At which biaxial strain in the (0001) plane does the mean nearest-neighbour distance of V2O3 (R-3m) reach 1.752 Å, within 0.002 Å? Calculations with PBEsol in VASP answer this. Runs are possible only at -1.6, -0.8, 0, +0.8 and +1.6 %.

A first calculation at -1.6 % returns 1.745 Å. Next is 0 %, chosen because stretching a crystal usually moves its atoms apart and the value so far is too low. It gives 1.761 Å.

Following a straight line through the last two runs leads to about -0.90 %. At -0.8 %, nearest to that, the result is 1.752 Å. The target of 1.752 Å is met within the tolerance, and the search is complete after three runs.

For reference, every run from the steps above is collected here, in order.

```
strain (%)  mean nearest-neighbour distance (Å)
-1.6                                      1.745
0                                         1.761
-0.8                                      1.752
```